### Exercise: adjusting the biaxial strain in the (0001) plane to set the mean nearest-neighbour distance of LaAl2BiO6 (R32)

For LaAl2BiO6 (R32), which biaxial strain in the (0001) plane gives a mean nearest-neighbour distance of 2.0137 Å, to within 0.0020 Å? Calculations with PBE, run in GPAW, will tell us. The set of available settings is limited to -4.5, -3, -1.5 and 0 %.

At 0 %, the first calculation gives 2.0308 Å. The current value is too high, and stretching a crystal usually moves its atoms apart. This points towards -3 %, where the result is 1.9979 Å. A linear estimate from the last two runs puts the target at about -1.6 %. The nearest setting we can use is -1.5 %, giving 2.0139 Å. This is within the tolerance, so the search stops here.